### Which pressure gives SnSb2Te4 (R-3m) the wanted band gap

To find the pressure at which the band gap of SnSb2Te4 (R-3m) is 0.28 eV, within 0.02 eV, I ran a series of calculations with HSEsol in VASP 6.6.1. I should add that the structures used here had already been relaxed with r2SCAN+rVV10. Bear in mind that the calculations can be set up at 0, 1.5, 3 and 6 GPa and at no other settings.

The first setting was 0 GPa, with a result of 0.46 eV.
With the first run at the very end of the range and its value too high, there was just one direction left to go. 3 GPa came next and gave 0.17 eV.
From a linear estimate based on the last two runs, the target should lie near 1.9 GPa, so I went to the nearest available setting, 1.5 GPa, and got 0.28 eV.
Since this lies within the tolerance, the search was complete after three runs.